The question considered here is which of 12 crystals of space group Cm has a minimum direct gap of 1.51 eV, within 0.10 eV. The minimum direct gap is calculated for one candidate at a time with PBEsol in Quantum ESPRESSO 7.5.

For each of the candidates, the mean nearest-neighbour distance is already known from previous calculations and is shown below.

| candidate | mean nearest-neighbour distance (Å) |
|---|---|
| GaIn4AsP4 | 2.4799 |
| MgZn2O3 | 1.9671 |
| ZnCd2Se2S | 2.4839 |
| In4AsP3 | 2.5546 |
| AlB3P4 | 2.0064 |
| Cs2IBrO6 | 2.0398 |
| YScIn4N6 | 2.1301 |
| Cd4HgS5 | 2.5275 |
| Mg4Te3S | 2.6203 |
| InBiO3 | 2.0984 |
| Al4SbAs3 | 2.4794 |
| GaBiO3 | 1.9625 |

For crystals of space group Cm, previous results indicate that the minimum direct gap is mostly smaller where the mean nearest-neighbour distance is larger. The choice of the next candidate is based on this trend. Starting with GaBiO3, one obtains a minimum direct gap of 2.78 eV. Since the value is too high, Al4SbAs3 is calculated next, its mean nearest-neighbour distance (2.4794 Å) being larger. The result is 1.04 eV. As the result falls short of the target, the next candidate should have a smaller mean nearest-neighbour distance. YScIn4N6, with 2.1301 Å, gives 1.51 eV. Its value lies within the tolerance, and this crystal is accordingly the one that was sought. The search required three runs.